The aim of this search is to find which of 8 crystals that contain indium has a band gap of 2.167 eV, within 0.040 eV. The band gap is calculated with DD-RSH-CAM in VASP 6.6.1 for one candidate at a time. The geometries were taken from an earlier relaxation with r2SCAN.

Each candidate's mean atomic mass is known from the outset and is listed below.

<table>
<tr><th>candidate</th><th>mean atomic mass (u)</th></tr>
<tr><td>Al5InP6 (C222)</td><td>36</td></tr>
<tr><td>Al5InAs6 (C222)</td><td>58</td></tr>
<tr><td>Al2GaInP4 (Amm2)</td><td>45</td></tr>
<tr><td>LaInSe3 (Pnma)</td><td>98</td></tr>
<tr><td>Sc2AlInN4 (P3m1)</td><td>36</td></tr>
<tr><td>InP (P4_2/mnm)</td><td>73</td></tr>
<tr><td>GaIn3P4 (P-43m)</td><td>67</td></tr>
<tr><td>Al2In3N5 (I-4m2)</td><td>47</td></tr>
</table>

For crystals that contain indium, it is known from earlier results that the mean atomic mass and the band gap mostly move in opposite directions: those with a higher mean atomic mass tend to have a smaller band gap. This served as a guide in choosing.

1. The first candidate is GaIn3P4, and its band gap comes out as 1.545 eV.
2. As this is below the target, the next candidate is Al2GaInP4, whose mean atomic mass of 45 u is lower. Its calculation yields 2.152 eV.

This crystal is therefore the one that was sought, found after two runs.